We want the biaxial strain in the (0001) plane that brings the mean nearest-neighbour distance of InN (wurtzite) to 2.155 Å, to within 0.001 Å. Calculations with LDA in VASP 6.6.1 are used to find it. Only the settings -0.8, 0, +0.8 and +1.6 % can be used for runs.

The first run, at -0.8 %, gives 2.131 Å. So far the result is too low, and stretching a crystal usually moves its atoms apart. The search therefore moves to +0.8 %, on the side that corrects this, and obtains 2.147 Å. Drawing a straight line through the last two results, we expect the target near +1.60 %. We run the closest available setting, +1.6 %, and get 2.155 Å. Since this is close enough to 2.155 Å, within the tolerance, no further runs are needed. The search took three runs in total.